### A search among crystals that contain nitrogen for a chosen bulk modulus

Calculations in UPET with PET-OMat-S give the bulk modulus of one candidate at a time. The search covers 15 crystals that contain nitrogen. The target is 113 GPa, within 7 GPa. The formation energy of every candidate is known from earlier calculations. Here they are.

```
candidate,structure,formation energy (eV/atom)
AlGa2AsN2,P3m1,-0.286
Sc3Al3In5BN12,P31m,-0.717
RuMo5N6,P-3m1,-0.307
Zr2CrCN2,P-3m1,-1.051
YAl2GaN4,P-42m,-1.064
Zr3HfN4,C2/m,-1.819
YTi2N,P6_3/mmc,-0.782
Hf2TaNb2CN4,Cm,-1.226
Ta2CrMoN4,P3m1,-0.596
ScInN2,P2/m,-0.815
CdGeN2,P3m1,0.282
ScInN2,P-6m2,-0.808
Al2GaB3N6,P31m,-0.811
Mn4Sn2CN,P-3m1,-0.055
In4SbP2N,Pmm2,-0.024
```

Among crystals that contain nitrogen, a higher formation energy mostly goes with a lower bulk modulus. Earlier results show this. We use it to pick the next candidate.

We start with Al2GaB3N6. The result is 236 GPa. The value is above the target. Next is In4SbP2N, with a higher formation energy of -0.024 eV/atom. It gives 56 GPa. The linear estimate is a formation energy of about -0.273 eV/atom. Nearest among the rest is AlGa2AsN2, with -0.286 eV/atom. Its result is 106 GPa. The result matches 113 GPa within the tolerance. The search among the crystals stops here.